We want the biaxial strain in the (001) plane at which CoNi2Si6 (Immm) has a mean nearest-neighbour distance of 2.2879 Å, give or take 0.0007 Å, and find it with PBEsol in the unnamed plane-wave code. Only the settings -1.5, -1, -0.5 and 0 % are available for runs.

At 0 %, the first value obtained is 2.3020 Å. The current value is too high. It is known that stretching a crystal usually moves its atoms apart, so −1 % is the sensible next step. The run at −1 % gives 2.2930 Å.

The linear estimate based on the last two results is about −1.57 %, so the next run is at −1.5 %, the nearest available setting. It gives 2.2879 Å. This meets the target of 2.2879 Å within the tolerance, so no further runs are needed.

The runs mentioned on this page are tabulated below in the sequence they were done.

```
strain (%)	mean nearest-neighbour distance (Å)
0	2.3020
-1	2.2930
-1.5	2.2879
```